## Screening crystals of space group Imm2 for a given maximum zone-centre phonon frequency without LO shift

Which of 10 crystals of space group Imm2 has a maximum zone-centre phonon frequency without LO shift of 290 cm⁻¹, within 20 cm⁻¹? The maximum zone-centre phonon frequency without LO shift is calculated with MACE-MPA-0 in MACE, one candidate at a time.

Earlier calculations already give the bulk modulus of every candidate. Listed below.

\begin{tabular}{lr}
\hline
candidate & bulk modulus (GPa) \\
\hline
BaSrAs & 26.3 \\
TiTaN2 & 329.3 \\
AlGa4Sb5 & 50.0 \\
TiMo3N2 & 258.8 \\
WMo3C4 & 394.1 \\
GaIn2Sb3 & 43.7 \\
ZrNbCrN3 & 219.8 \\
AlGa3InSb5 & 47.9 \\
MgZn2TeS2 & 50.7 \\
Al3Ga2AsP4 & 88.5 \\
\hline
\end{tabular}

Earlier results for crystals of space group Imm2 show that those with a higher bulk modulus mostly have a higher maximum zone-centre phonon frequency without LO shift. Used this to choose the next candidate. Began with Al3Ga2AsP4 and got 434 cm⁻¹. Result above target. Next candidate BaSrAs, whose bulk modulus of 26.3 GPa is lower. It gives 128 cm⁻¹. A straight line through the last two results puts the target at a bulk modulus of about 59.2 GPa. Nearest of those left is MgZn2TeS2, at 50.7 GPa, and it gives 313 cm⁻¹. Linear estimate from the last two results: target near a bulk modulus of 47.7 GPa. Closest remaining candidate is AlGa3InSb5 (47.9 GPa). Result: 287 cm⁻¹. This is the crystal sought (target 290 cm⁻¹). Search stopped after four runs.